Searching films that contain sulfur for a given ionisation energy

The search covers 12 films that contain sulfur. For each candidate, VASP calculates the ionisation energy with PBEsol. The target is 4.43 eV, with a tolerance of 0.08 eV.

Each candidate has a mean nearest-neighbour distance from earlier calculations. These values are collected in the following table.

```
candidate         crystal structure                   film  mean nearest-neighbour distance (Å)
MgCd4Se4S(100)                 Imm2                  6.4 Å                                 2.54
NaBiS2(11-20)                  R-3m                  6.0 Å                                 2.76
GaInS3(10-10)                   R32                  5.5 Å                                 2.30
Mg3Se2S(010)                 Cmc2_1                  7.2 Å                                 2.43
BaS(11-20)                NiAs type                  8.7 Å                                 3.01
ZrSnS4(110)                       –  8 Å, S at the surface                                 2.44
Al3GaS6(010)                     Cm                  3.6 Å                                 2.21
Mg5TeS4(100)                  I-4m2                  4.1 Å                                 2.40
Mg2ZnCdS4(11-20)               R-3m                  3.7 Å                                 2.34
BiSbTe2S(010)                    Cm                  8.4 Å                                 2.70
Zn2CdSeS2(100)                 Imm2                  3.9 Å                                 2.30
Cd3TeSeS(010)                    Cm                  8.7 Å                                 2.55
```

For films that contain sulfur, earlier results show a trend. Where the mean nearest-neighbour distance is larger, the ionisation energy is mostly lower. The choice of candidates follows this trend.

The first candidate is Mg2ZnCdS4(11-20). Its ionisation energy comes out as 6.36 eV.

Since the value is too high, the next crystal needs a larger mean nearest-neighbour distance. NaBiS2(11-20) has a mean nearest-neighbour distance of 2.76 Å. Its calculated value is 4.51 eV.

This crystal meets the tolerance. The search among candidates is complete.